We want to find the strain along [100] under uniaxial stress at which Co2Ni5 (Immm) has a volume per atom of 11.012 Å³, give or take 0.007 Å³. To do so, we run calculations with MEAM in LAMMPS 22 Jul 2025. The calculations can only be carried out at a fixed set of settings, namely -1, 0, +1 and +2 %.

We begin at -1 %, which gives 10.923 Å³. The value so far is too low. Since stretching a crystal usually gives it more volume, the next setting to try is 0 %, on the side this points to. It gives 10.970 Å³.

A straight line through the last two runs reaches the target at about +0.9 %. The nearest available setting is +1 %, which gives 11.014 Å³. This result is within the tolerance, which brings the search to an end.